## Matching a target mean nearest-neighbour distance within crystals of space group P3m1

Using PBE in SIESTA 5.4.2, I calculate the mean nearest-neighbour distance of 8 crystals of space group P3m1 one at a time until one reaches 2.53 Å within 0.02 Å.

The table below lists the mean atomic mass of each candidate, which is already known.

| candidate | mean atomic mass (u) |
|---|---|
| Ge4PbC3 | 66.72 |
| Al3AsP2 | 36.30 |
| Mg2Hg4SeS5 | 90.85 |
| TaMoCN | 75.73 |
| GaInBAs3 | 70.02 |
| In4Sb3As | 112.44 |
| InAuSn | 143.50 |
| Co2NiMo2Si4 | 53.42 |

Earlier results for crystals of space group P3m1 show that those with a higher mean atomic mass mostly have a larger mean nearest-neighbour distance. I use this to choose the next candidate.

For TaMoCN, the first candidate, the mean nearest-neighbour distance comes out as 2.20 Å.

That is too low, so I take a crystal with a higher mean atomic mass next: In4Sb3As, whose mean atomic mass is 112.44 u. It gives 2.81 Å.

A straight line through the last two results puts the target at a mean atomic mass of about 95.59 u. Of the candidates left, Mg2Hg4SeS5 comes nearest, with 90.85 u, and it gives 2.54 Å.

This is the crystal I was looking for, so the search ends here.